Calculations with HSE03, performed in VASP for one candidate at a time, are used to find which of 15 films that contain gallium has an electron affinity of 3.479 eV to within 0.040 eV. The crystal structures used in these calculations had previously been relaxed with PBEsol.

Values of the band gap from earlier calculations are listed below for all candidates.

```
candidate               crystal structure                    film  band gap (eV)
Al2Ga2In2As3P3(10-10)                   –   7 Å, P at the surface          1.759
AlGaCu2O4(10-10)                    P-3m1                  12.6 Å          2.104
Al2Ga2In2Sb3As3(10-10)                  –  7 Å, Sb at the surface          0.624
GaInAs2(11-20)                        R3m                  10.4 Å          1.203
Al4GaP5(11-20)                        R3m                   7.7 Å          1.853
GaIn2As3(100)                       I-4m2                   4.2 Å          1.680
GaIn2AsP2(11-20)                     P3m1                   8.2 Å          1.665
AlGaInAs3(10-10)                        –  7 Å, As at the surface          1.440
GaAs(110)                     zinc blende                   8.0 Å          1.446
Ga3As2P(100)                         Imm2                   3.9 Å          2.162
AlGaInP3(11-20)                      P3m1                   4.0 Å          2.490
GaInSb2(11-20)                       P3m1                   8.9 Å          1.327
Al2GaP2N(11-20)                      P3m1                   5.5 Å          1.285
AlGa3Sb4(010)                          Cm                  10.8 Å          0.893
GaCu2BSe4(100)                        I-4                  10.8 Å          0.717
```

In earlier results for films that contain gallium, the crystals with a larger band gap mostly have a smaller electron affinity. The search makes use of this.

GaInAs2(11-20) is calculated first. Its electron affinity is 3.961 eV. This is too high, so a crystal with a larger band gap is taken next. The choice is Al2Ga2In2As3P3(10-10), with a band gap of 1.759 eV, and it gives 3.849 eV. The value is above the target. A larger band gap is therefore sought, and Ga3As2P(100) (2.162 eV) is calculated next, giving 3.486 eV. This crystal therefore meets the target of 3.479 eV, and the search concludes after three runs.